Finding the share of N replaced by P that gives BN (wurtzite) a target lattice parameter c

For BN (wurtzite), we look for the share of N replaced by P giving a lattice parameter c of 5.13 Å, accepting results within 0.05 Å. The calculations use r2SCAN+D4 in the unnamed code. Calculations can be carried out only at 0, 33.3, 66.7, 83.3 and 100 %, so any answer is restricted to these settings.

At 66.7 %, the initial run yields 4.93 Å. This is too low, and one run does not show which way to go, so a second run is made at 83.3 %. It gives 5.11 Å. This lies within the tolerance, so the search ends.